The aim is the biaxial strain in the (0001) plane that brings the mean nearest-neighbour distance of BSbN2 (R3m) to 1.7235 Å within 0.0005 Å. The calculations use PBEsol in the unnamed code. Calculations are available only at -2.4, -1.6, -0.8 and 0 %.

The first run, at 0 %, gives 1.7271 Å. It is known that stretching a crystal usually moves its atoms apart. As the result was too high, the search moved to -0.8 % and obtained 1.7235 Å. This value falls within the tolerance, and no further runs are needed.